The minimum direct gap of crystals that contain nitrogen and a search for a target value

Here the question is which of 9 crystals that contain nitrogen has a minimum direct gap of 0.74 eV, within 0.08 eV. To answer it, I calculate the minimum direct gap with WC in Elk, one crystal at a time. The crystal structures used here had already been relaxed with PBE.

The mean atomic mass of each candidate is already known and is listed below.

| candidate | mean atomic mass (u) |
|---|---|
| Sc2InN3 (P-3m1) | 41 |
| Sc3GaN4 (Cmmm) | 33 |
| GaAlN2 (R-3m) | 31 |
| YIn2N3 (Immm) | 60 |
| Sc2GaN3 (P-3m1) | 34 |
| ScInN2 (P3m1) | 47 |
| BN (wurtzite) | 12 |
| ScN (P6_3/mmc) | 29 |
| Sc3InN4 (Cmmm) | 38 |

Earlier results on crystals that contain nitrogen link a higher mean atomic mass to a smaller minimum direct gap in most cases, and I rely on that when picking candidates.

I start with ScN, whose minimum direct gap comes out as 1.11 eV. Since the value is too high, I choose a crystal with a higher mean atomic mass, namely GaAlN2 at 31 u. Its result is 2.55 eV. The rule of thumb fails for GaAlN2: its result lies further from the target. So the mean atomic mass is only part of the picture, and I keep searching. Since the value is too high, I choose a crystal with a higher mean atomic mass, namely Sc3InN4 at 38 u. Its result is 0.74 eV. This crystal meets the requirement, so no further candidates need to be checked.